This search looks for the biaxial strain in the (001) plane that brings the density of BaMoP2O8 (C2/m) to 3.939 g/cm³ within 0.008 g/cm³. All runs use PET-OMat-S in UPET 0.3.1. For now, the runs are limited to the settings -0.8, 0, +0.8 and +1.6 %.

At 0 %, the first result is 3.925 g/cm³.
At present the value is too low. Physics tells us that stretching a crystal usually lowers its density, so -0.8 % comes next. Its result is 3.964 g/cm³.
No available setting gives a result within the tolerance. The target 3.939 g/cm³ falls between the results for -0.8 % and 0 %, two neighbours, and 0 % comes closest at 3.925 g/cm³. Interpolating in a straight line gives about -0.29 %.